The question here is at which pressure the mean nearest-neighbour distance of Ru (hcp) reaches 2.6187 Å, within 0.0009 Å. I answered it with PBEsol calculations in VASP. Keep in mind that we can run it at 0, 2, 4, 6 and 8 GPa, and at no other setting.

I started at 0 GPa, which gave 2.6320 Å. Up to now the value is too high. It is known that pressure usually brings the atoms closer together. Following that, the search moves on to 2 GPa, where the result is 2.6273 Å. Going by a straight line through the last two points, the target should be reached near 5.7 GPa. The nearest available setting, 6 GPa, gave 2.6182 Å. This result is close enough to 2.6187 Å, so no further runs are needed. The search took three runs in total.

I have collected all of these runs in the table below, kept in the order in which they were made.

| pressure (GPa) | mean nearest-neighbour distance (Å) |
|---|---|
| 0 | 2.6320 |
| 2 | 2.6273 |
| 6 | 2.6182 |